Among 13 mercury-doped crystals, the task is to find one with a change in volume per atom of 2.591 %, within 0.090 %. Candidates were run with PBE in VASP 6.6.1, one by one. For reference, here is the distance to the site's neighbours of every candidate, taken from previous calculations.

| candidate | crystal structure | defect | mean distance to neighbours (Å) |
|---|---|---|---|
| NaTeHO4 | P2_1/c | Hg-doped, cell of 28 atoms | 2.46 |
| Al2PN | P3m1 | Hg-doped, cell of 36 atoms | 2.48 |
| Sc3Al2InN6 | P3m1 | Hg-doped, cell of 36 atoms | 2.28 |
| Al4Ga4Sb5As3 | Cm | Hg-doped, cell of 32 atoms | 2.73 |
| Al2Os | I4/mmm | Hg-doped, −1.6% biaxial strain in the (001) plane, cell of 48 atoms | 2.86 |
| InPt5As | P4/mmm | Hg-doped, cell of 28 atoms | 2.90 |
| Al3Ga2InSb6 | P3m1 | Hg-doped, cell of 36 atoms | 2.81 |
| AlNi | CsCl type | Hg-doped, cell of 32 atoms | 2.63 |
| La2AlGaO6 | R-3 | Hg-doped, cell of 40 atoms | 2.24 |
| AlGaSbP | I2_12_12_1 | Hg-doped, cell of 32 atoms | 2.69 |
| CdZnS2 | P3m1 | Hg-doped, cell of 32 atoms | 2.55 |
| ZnCdTe2 | P-4m2 | Hg-doped, cell of 32 atoms | 2.86 |
| Al2Ga2AsN3 | P3m1 | Hg-doped, cell of 32 atoms | 2.29 |

Earlier data on mercury-doped crystals point the way here. Those with a larger distance to the site's neighbours mostly show a smaller change in volume per atom.

The first candidate is Hg-doped Al2PN, whose change in volume per atom comes out at 1.819 %. That is too low, so a crystal with a smaller distance to the site's neighbours comes next: Hg-doped Al2Ga2AsN3, with a distance to the site's neighbours of 2.29 Å. It gives 2.535 %. This crystal meets the target of 2.591 % and is the one we wanted. The search took two runs.